Which biaxial strain in the (001) plane gives W3MoSi5Ge3 (P4mm) a density of 10.18 g/cm³, to within 0.03 g/cm³? Runs with PET-OMAD-S in UPET 0.3.1 settle the question. You can run the calculation only at -1.2, 0, +1.2 and +2.4 %.

The first run, at 0 %, gives 9.99 g/cm³. So far the result is too low. We know that stretching a crystal usually lowers its density. This tells us which side to search, and the next run uses -1.2 %, which gives 10.18 g/cm³. The value is within the tolerance, and the search ends after two runs.